# Search over biaxial strain in the (001) plane for a set volume per atom of SiGe2 (I4_1/amd)

Aim: find the biaxial strain in the (001) plane at which SiGe2 (I4_1/amd) has a volume per atom of 22.448 Å³ (tolerance 0.040 Å³). Method: PBEsol, run in GPAW. We are restricted to 0, +1, +2 and +3 %. Any other setting cannot be run.

Began at +1 % and got 22.190 Å³. The result is too low, and stretching a crystal usually gives it more volume. Moved to +2 % accordingly, which gives 22.446 Å³. That meets the target of 22.448 Å³ within tolerance. No further runs needed.